Picking one of the crystals that contain germanium to match a band gap

Calculations with LAK in VASP, done one candidate at a time, were used to find which of 15 crystals that contain germanium has a band gap of 1.0 eV, within 0.2 eV. Structures were not relaxed at this level but taken from a PBEsol relaxation. Candidates with their known mean atomic mass:

```json
[
  {"candidate": "Si5GeN8", "structure": "I-4", "mean atomic mass (u)": 23},
  {"candidate": "Ge2PbC", "structure": "R3m", "mean atomic mass (u)": 91},
  {"candidate": "HfSiGe2O8", "structure": "P2/m", "mean atomic mass (u)": 40},
  {"candidate": "Zr2NbGeO8", "structure": "P-4m2", "mean atomic mass (u)": 40},
  {"candidate": "Si2Ge", "structure": "P-3m1", "mean atomic mass (u)": 43},
  {"candidate": "GeO2", "structure": "P4_12_12", "mean atomic mass (u)": 35},
  {"candidate": "Pt4SiGe", "structure": "P-6", "mean atomic mass (u)": 147},
  {"candidate": "Ge5Sn", "structure": "P2_1", "mean atomic mass (u)": 80},
  {"candidate": "Ca2GeO4", "structure": "P6_3mc", "mean atomic mass (u)": 31},
  {"candidate": "AlFe3Ge", "structure": "Pm-3m", "mean atomic mass (u)": 53},
  {"candidate": "GeSn", "structure": "P2", "mean atomic mass (u)": 96},
  {"candidate": "Zr3GeO8", "structure": "P-4m2", "mean atomic mass (u)": 40},
  {"candidate": "Cd2GePbO6", "structure": "R3", "mean atomic mass (u)": 60},
  {"candidate": "La2MgGe2", "structure": "P4/mbm", "mean atomic mass (u)": 89},
  {"candidate": "GeSnCO", "structure": "R3m", "mean atomic mass (u)": 55}
]
```

The choice is guided by earlier results for crystals that contain germanium, where a higher mean atomic mass mostly came with a smaller band gap.

1. Starting with La2MgGe2, the band gap comes out as 0.0 eV.
2. That is below target. Next is Cd2GePbO6, with a lower mean atomic mass of 60 u. Result: 0.7 eV.
3. Below target, so the next candidate has a lower mean atomic mass: AlFe3Ge at 53 u. It gives 0.0 eV.
4. AlFe3Ge breaks the expected trend, which shows that mean atomic mass does not account for everything. Since the value is too low, a lower mean atomic mass is needed. Ca2GeO4, with 31 u, gives 3.4 eV.
5. Fitting a line through the last two results gives a mean atomic mass of roughly 47 u. Of the remaining crystals, Si2Ge comes closest with 43 u, and gives 1.1 eV.

That is close enough to 1.0 eV to be within the tolerance, so this crystal is the one sought.